At which biaxial strain in the (001) plane does the minimum direct gap of GaN5O14 (I-4) reach 2.000 eV, within 0.009 eV? Runs with r2SCAN+D3(BJ) in VASP answer this. The available settings are 0, +1.5, +3 and +4.5 %. No other setting can be run.

The search begins at +3 %, with a result of 1.934 eV. That lies below the target. To find the direction, a second run is made at 0 %, and it gives 2.060 eV.

Drawing a straight line through the last two results puts the target near +1.4 %. The run at +1.5 %, the nearest setting, gives 2.000 eV. Since the result is within the tolerance, the search ends.